Films that contain oxygen: a search by ionisation energy

Among 12 films that contain oxygen, which one has an ionisation energy of 8.540 eV, within 0.100 eV? I find out with PBE+D3 calculations in CP2K, one crystal at a time. I took crystal structures that had already been relaxed with PBEsol. Before starting, I list the band gap of the candidates, which earlier calculations have already provided.

| candidate | crystal structure | film | band gap (eV) |
|---|---|---|---|
| Cd2SnO4(010) | Pbam | 14.9 Å | 0.584 |
| Cu2O(111) | Pn-3m | 4.9 Å | 0.782 |
| SnO2(010) | Pbca | 4.8 Å | 2.426 |
| MgZn5O6(10-10) | P31m | 9.7 Å | 1.596 |
| SnSiO4(110) | C222_1 | 10.2 Å | 2.474 |
| Mg5Zn2O7(001) | C2/m | 13.2 Å | 1.968 |
| CdO(11-20) | wurtzite | 3.6 Å | 1.320 |
| CdSnO3(0001) | R-3 | 5.0 Å | 2.103 |
| Cd2As2O7(110) | C2/m | 10.9 Å | 1.972 |
| In2O3(0001) | R-3c | 7.3 Å | 1.687 |
| GeO2(0001) | P3_221 | 9.5 Å | 3.386 |
| Li2GeO3(100) | Cmc2_1 | 9.6 Å | 3.769 |

Among films that contain oxygen, earlier results show that a larger band gap mostly comes with a higher ionisation energy. So I use the band gap to decide which candidate to try.

My first calculation is for Cd2SnO4(010), which gives 5.904 eV. The result is below the target. I therefore choose SnSiO4(110), with a larger band gap of 2.474 eV, and get 8.582 eV. It matches the target of 8.540 eV within the tolerance, so this is the crystal I was looking for.